# A target Debye temperature among crystals that contain magnesium

This search looks through 12 crystals that contain magnesium for a Debye temperature of 189 K, within 20 K. I ran SevenNet-l3i5 calculations in SevenNet 0.13.0 for one candidate after another. For each candidate, the mean nearest-neighbour distance from earlier calculations is as follows.

```
candidate,structure,mean nearest-neighbour distance (Å)
MgAlGaO4,Imma,1.96
Mg2Ti3SnO10,Cm,1.93
Mg2Pt,P6_222,2.74
MgHg3Se2S2,R3m,2.61
MgHgGeSnO6,R3,2.01
Mg2Zn3CdO6,R3,2.01
MgZn2Cd2HgO6,Cm,2.08
MgZnO2,R-3m,2.14
MgZn13,Fm-3c,2.62
MgCd2SeS2,P3m1,2.56
Mg2SeS,P3m1,2.51
Mg4SiGeO8,P3m1,1.82
```

For crystals that contain magnesium, earlier results show that a larger mean nearest-neighbour distance mostly goes with a lower Debye temperature, and I choose the next candidate on that basis. I began with Mg2Ti3SnO10, whose Debye temperature I calculated as 571 K. To bring the value down, I picked MgZn13, with a larger mean nearest-neighbour distance (2.62 Å), and got 182 K. This crystal is the one I was looking for.